Search for the biaxial strain in the (0001) plane that brings the effective electron mass of WSeS (P6_3mc) to 0.542 mₑ, within 0.006 mₑ. The values are calculated with PBE+D3(BJ) in the unnamed plane-wave code. The set of possible settings is fixed. It consists of -2, -1, 0, +1 and +2 %.

Start at 0 %. Result: 0.473 mₑ. This is too low. One run does not show the direction. A second run at +1 % gives 0.507 mₑ. A straight line through the last two runs reaches the target at about +2.0 %. The nearest available setting is +2 %. It gives 0.541 mₑ. The target was 0.542 mₑ. This result is within the tolerance, so the search ends.